Finding the pressure at which the mean nearest-neighbour distance of Ge2Pb5C3 (P3m1) is 2.443 Å, within 0.002 Å, took several PBEsol calculations in VASP, which I describe below. Runs are possible only at 0, 1.5, 3 and 4.5 GPa, so that is the set of settings to choose from.

I started at 0 GPa and got 2.458 Å. The value so far was too high, and since pressure usually brings the atoms closer together, the next setting had to lie on the side that corrects this. I chose 1.5 GPa, which gave 2.443 Å. Since this lies within the tolerance, the search was complete after two runs.